Here we search for the pressure that gives Ni3Si (Cu3Au type) a density of 8.28 g/cm³, within 0.01 g/cm³, using PBEsol in the unnamed code. Keep in mind that runs can be done at 0, 1.5, 3 and 6 GPa and nowhere in between.

A first run at 0 GPa gives 8.18 g/cm³.
The value is too low. Since pressure raises the density, the next setting to try is 3 GPa, which gives 8.28 g/cm³.
The result is within the tolerance, so no more runs are needed. The search took two runs.